### Which value of the strain along [111] under uniaxial stress gives MnCoRhGe (F-43m) the required magnetocrystalline anisotropy per volume

Here is a search problem. For MnCoRhGe (F-43m), at which strain along [111] under uniaxial stress does the magnetocrystalline anisotropy per volume come to 0.23 MJ/m³ within 0.02 MJ/m³? The runs use PBEsol in the unnamed plane-wave code. Only the settings -2, -1, 0, +1 and +2 % are open to us, so we work with these.

We start at 0 %. The result is 0.00 MJ/m³. The value is below the target, but a single run does not show the direction. A second run at -1 % gives -0.12 MJ/m³. A straight line through the last two runs reaches the target at about +1.9 %. The nearest available setting is +2 %, and it gives 0.22 MJ/m³. That is within the tolerance of the target, so no further runs are needed.